At which share of Cl replaced by Br does the mean nearest-neighbour distance of YTaCl8 (P2) come to 2.5391 Å, within 0.0070 Å? Calculations with PBE+D3(BJ) in VASP answer this. Results are available for 0, 25, 62.5, 87.5 and 100 %, and nowhere in between.

First, at 100 %: 2.5522 Å. Starting from an end of the range produced a value that was too high, so all remaining candidates lie on one side. Next in line is 62.5 %, with a result of 2.4854 Å. By a linear estimate from the last two runs, the target lies at about 93 %. Running at 87.5 %, the nearest available setting, gives 2.5351 Å. This is within the tolerance, so the search ends here.

Below is a record of each run described so far, listed in the order in which it was carried out.

| share replaced (%) | mean nearest-neighbour distance (Å) |
|---|---|
| 100 | 2.5522 |
| 62.5 | 2.4854 |
| 87.5 | 2.5351 |